The task is to find which of 14 crystals of three elements has a minimum direct gap of 1.96 eV, within 0.10 eV. The minimum direct gap is calculated with AM05 in SIESTA, one candidate at a time.

For each candidate, the mean nearest-neighbour distance is already known from previous calculations, and the table below gathers them.

```
candidate                  mean nearest-neighbour distance (Å)
MgSiN2 (Pna2_1)                                           1.83
MgBeO2 (P3m1)                                             1.73
HfGe3F10 (Pmmm)                                           2.24
YAlN2 (R-3m)                                              2.21
Mg6Se5S (P3m1)                                            2.56
LaTaO4 (C2/m)                                             2.00
LaAlO3 (cubic perovskite)                                 2.05
K4HgP2 (R-3m)                                             2.90
ZnPbTe2 (R3m)                                             2.78
AlCoO3 (R-3)                                              1.87
TiSiC2 (P6_3mc)                                           1.94
Al5AsP4 (Cm)                                              2.39
KNbO3 (Amm2)                                              2.08
Si2N2O (Cmc2_1)                                           1.68
```

For crystals of three elements, previous results indicate that the mean nearest-neighbour distance and the minimum direct gap tend to move in opposite directions, those with a larger mean nearest-neighbour distance mostly having a smaller minimum direct gap. We use this to pick candidates.

First we calculate KNbO3, which gives 2.68 eV. To bring the value down, we move to a larger mean nearest-neighbour distance and take YAlN2, at 2.21 Å. The calculation gives 2.01 eV. Since the result is within the tolerance, the search has found its crystal.